Goal of this workflow: a Grüneisen parameter of 1.912 (within 0.007) for LiCu2Si (Heusler), reached by adjusting the pressure. Each run is a PET-OMAD-S calculation in UPET. The set of settings that can be run is fixed to 0, 5, 10, 15 and 20 GPa.

We start at 10 GPa and get 1.932. We are above the target, but one run does not give us a slope. At 0 GPa, the next run gives 2.036. Wrong direction. On the other side, at 20 GPa, the run gives 1.861. From the last two runs, a linear estimate lands at about 14.2 GPa. The closest setting we have is 15 GPa. There the value is 1.898. No available setting meets the target. Neighbouring settings 10 GPa and 15 GPa bracket 1.912, yet both results fall outside the tolerance. Of the two, 15 GPa comes closest at 1.898, and linear interpolation puts the target near 12.9 GPa.